### Density of ZrTi3NbN5 (I4mm) as a function of biaxial strain in the (001) plane

Which biaxial strain in the (001) plane gives ZrTi3NbN5 (I4mm) a density of 6.654 g/cm³, within 0.030 g/cm³? Runs with PBE in the unnamed plane-wave code settle it. Runs are possible only at the following settings: -3, -1.5, 0, +1.5 and +3 %.

First run: −1.5 %, result 6.486 g/cm³. The value so far is too low. Since stretching a crystal usually lowers its density, the next setting is −3 %. It gives 6.639 g/cm³. −3 % gives 6.639 g/cm³. That meets the target, after two runs.